**Screening of films with (11-20) faces for a target value of surface energy**

For 14 films with (11-20) faces, the task is to find one whose surface energy equals 2.427 J/m² within 0.080 J/m², by calculating the surface energy of single candidates in UPET with PET-OMat-S. Values of mean nearest-neighbour distance from earlier calculations are given for all candidates in the following table.

```
candidate         crystal structure    film  mean nearest-neighbour distance (Å)
InAgSe2(11-20)                 R-3m   3.9 Å                               2.4922
VSiC2(11-20)                    R3m   6.2 Å                               1.8477
Ti2AlN(11-20)              P6_3/mmc   4.5 Å                               2.1720
AlGaInP3(11-20)                P3m1   5.9 Å                               2.3910
BaNa9(11-20)                  P-6m2   7.8 Å                               3.6412
NaYbS2(11-20)                  R-3m   5.8 Å                               2.6570
Pb2TeSe(11-20)                 R-3m   6.8 Å                               3.0072
ScAlN2(11-20)                   R3m   6.5 Å                               1.9036
ZnCdHgSe3(11-20)               P3m1   8.6 Å                               2.5415
SnGeSiC(11-20)                 P3m1   7.4 Å                               2.0595
Ga2AuBi3(11-20)              P6/mmm  10.9 Å                               2.9459
TaMoN2(11-20)              P6_3/mmc   4.4 Å                               2.0906
GaIn3P4(11-20)                  R3m   6.1 Å                               2.4854
HfMoN2(11-20)                 P-6m2   4.5 Å                               2.0397
```

For films with (11-20) faces, earlier results indicate that the surface energy is mostly lower where the mean nearest-neighbour distance is larger. The candidates are chosen on this basis.

Starting with BaNa9(11-20), a value of 0.179 J/m² was obtained.

To bring the value up, the next pick had a smaller mean nearest-neighbour distance. It was TaMoN2(11-20), whose mean nearest-neighbour distance was 2.0906 Å, and the result was 2.381 J/m².

This is within the tolerance of the target, so this crystal is the one sought, and the search was ended after two runs.